Which of 10 hafnium-doped crystals that contain oxygen has a change in volume per atom of 2.16 %, within 0.10 %? The change in volume per atom is calculated for one candidate at a time, with PBEsol in VASP. Table of distances to the site's neighbours, one per candidate, from earlier calculations:

| candidate | crystal structure | defect | mean distance to neighbours (Å) |
|---|---|---|---|
| SrTiO3 | I4/mcm | Hf-doped, cell of 40 atoms | 2.0383 |
| TiO2 | I4_1/amd | Hf-doped, cell of 30 atoms | 2.0419 |
| Ta2O5 | Cmmm | Hf-doped, cell of 28 atoms | 2.0596 |
| Na2TaNbO6 | R3 | Hf-doped, cell of 40 atoms | 2.0673 |
| GeO2 | P4_2/mnm | Hf-doped, cell of 24 atoms | 2.0289 |
| BaZrO3 | cubic perovskite | Hf-doped, cell of 40 atoms | 2.0810 |
| LiBiO3 | R3c | Hf-doped, cell of 40 atoms | 2.0745 |
| LaYNb2O8 | C2 | Hf-doped, cell of 24 atoms | 2.0027 |
| Ba2ZrTiO6 | P4mm | Hf-doped, cell of 40 atoms | 2.0509 |
| Ba2ZrTaO6 | Fm-3m | Hf-doped, cell of 40 atoms | 2.0929 |

The search relies on earlier results for hafnium-doped crystals that contain oxygen. In these, the change in volume per atom is mostly smaller where the distance to the site's neighbours is larger. The search starts with Hf-doped Ba2ZrTaO6, which gives -0.33 %. The result is below the target. Hf-doped Ba2ZrTiO6 has a smaller distance to the site's neighbours (2.0509 Å) and is tried next. It gives 1.08 %. A straight line through the last two results puts the target at a distance to the site's neighbours of about 2.0187 Å. Hf-doped GeO2 comes nearest among those left, at 2.0289 Å. It gives 4.30 %. Linear estimate: distance to the site's neighbours about 2.0435 Å. Closest left: Hf-doped TiO2, at 2.0419 Å. Value: 2.16 %. This is the crystal the search was for. The search ends.